### Which of the crystals of space group I-42d has the wanted density

Here, 10 crystals of space group I-42d are candidates, and the task is to find one whose density is 5.188 g/cm³, within 0.100 g/cm³. Density is calculated for each in turn with PBE in GPAW 26.7.0. Each candidate's mean atomic mass is known beforehand and shown in the table below.

| candidate | mean atomic mass (u) |
|---|---|
| ZrSe2 | 83.06 |
| AlAgTe2 | 97.51 |
| LiBS2 | 20.47 |
| La2CdTe4 | 128.66 |
| ZnCl2 | 45.43 |
| Si3Sn | 50.74 |
| ZnGeAs2 | 71.96 |
| LiGaSe2 | 58.65 |
| LiPN2 | 16.48 |
| LiGaS2 | 35.20 |

The choice is guided by earlier results for crystals of space group I-42d: those with a higher mean atomic mass mostly have a higher density.

For the first candidate, ZnCl2, the result is 2.694 g/cm³.

Since the result is too low, AlAgTe2 is chosen for its higher mean atomic mass (97.51 u). It gives 5.170 g/cm³.

This matches the target of 5.188 g/cm³ within the tolerance, and after two runs the crystal sought has been found.